Calculations with LDA in Quantum ESPRESSO 7.5 are made, one candidate after another, to find which of 11 crystals of space group R3m reaches an effective hole mass of 0.17 mₑ within 0.03 mₑ. Previous calculations have established the minimum direct gap of all candidates. The values are collected in the table that follows.

| candidate | minimum direct gap (eV) |
|---|---|
| Al5SbAs3P | 0.72 |
| AlIn4As2P3 | 0.36 |
| Zn5Se2S3 | 1.42 |
| TiSi3O8 | 4.46 |
| GaBSbAs | 0.80 |
| MgZnSe2 | 1.57 |
| BN | 4.59 |
| Al3InAs4 | 0.94 |
| Al4AsP3 | 2.12 |
| ZrHfNi2Sn2 | 0.92 |
| CdPbTe2 | 1.28 |

Earlier results for crystals of space group R3m show that those with a larger minimum direct gap mostly have a larger effective hole mass. This guides the choice of candidates.

1. The first candidate is BN, for which the effective hole mass comes out as 0.89 mₑ.
2. Since the value is too high, Al4AsP3 is calculated next, its minimum direct gap (2.12 eV) being smaller. The result is 0.33 mₑ.
3. On a linear estimate from the two most recent results, the target corresponds to a minimum direct gap near 1.41 eV. The closest remaining candidate is Zn5Se2S3, at 1.42 eV. Its result is 0.34 mₑ.
4. The result for Zn5Se2S3 moved away from the target, contrary to the rule of thumb. The minimum direct gap is therefore not the only factor, and the search continues. A smaller minimum direct gap is called for, as the last value was too high. For GaBSbAs, with a minimum direct gap of 0.80 eV, the calculation gives 0.15 mₑ.

The search thus ends with this crystal, whose value matches the target of 0.17 mₑ within the tolerance.